### A formation energy target and a screen of crystals that contain platinum

The question is which of 10 crystals that contain platinum has a formation energy of −0.4103 eV/atom, within 0.0200 eV/atom. The formation energy is calculated with PBE+D3(BJ) in GPAW 26.7.0, one candidate at a time.

Below is the mean atomic mass of each candidate, which is known in advance.

| candidate | structure | mean atomic mass (u) |
|---|---|---|
| TiPtS4 | C2/m | 61.86 |
| Pt4Te3Se5 | P3m1 | 129.83 |
| TaPtSeS3 | Pm | 91.86 |
| PtRhTe4 | C2/m | 134.73 |
| Hf3PtSe5S3 | P3m1 | 101.80 |
| PtSeS | P-1 | 102.04 |
| HfPtSe4 | P2/m | 114.91 |
| Pt2SnTe6 | P-3m1 | 141.61 |
| Pt3Te2Se4 | C2/m | 128.48 |
| Pt2Se3S | P3m1 | 109.86 |

The choice is guided by a trend seen in earlier results for crystals that contain platinum: a higher mean atomic mass mostly goes with a higher formation energy.

1. I began with HfPtSe4 and got a formation energy of −0.7576 eV/atom.
2. The value falls short, so the choice falls on Pt2SnTe6, which has a higher mean atomic mass of 141.61 u. It gives −0.3174 eV/atom.
3. The last two results, joined by a straight line, reach the target at a mean atomic mass of about 135.98 u. So next is PtRhTe4, with 134.73 u, giving −0.4258 eV/atom.

Close enough: this is the crystal that was wanted.